Search over biaxial strain in the (10-10) plane for a target effective electron mass in ZrGe2SnO6 (R3m)

The target is an effective electron mass of 0.748 mₑ for ZrGe2SnO6 (R3m), with a tolerance of 0.006 mₑ. We vary the biaxial strain in the (10-10) plane and compute each setting with PBEsol in GPAW. The setup permits runs at -1, 0, +1 and +2 %. No intermediate or further settings enter the calculation.

We begin with a run at 0 %. It gives 0.732 mₑ.

This is too low, and one run does not show which way to go, so we make a second run at +1 %. It gives 0.761 mₑ. Neither 0 % nor +1 % gives a result within the tolerance, although the target of 0.748 mₑ lies between them and no setting exists in between. The closer of the two is +1 % with 0.761 mₑ. Drawing a straight line between both results, we estimate +0.6 %.